This search aimed to find the strain along the line at right angles to a shortest lattice vector under uniaxial stress that brings the electron affinity of SnO2 (single layer) to 5.625 eV, within 0.004 eV. All runs used PBEsol in GPAW. Calculations could be set up at -1, 0, +1 and +2 % and at no other settings.

The first run, at 0 %, gave 5.565 eV.
Too low. With only one point the direction was unclear, so we ran a second calculation at -1 %, which gave 5.538 eV.
A straight line through the last two runs reached the target at about +2.2 %. The nearest available setting was +2 %, which gave 5.624 eV.
That result met the target of 5.625 eV, and no further runs were made.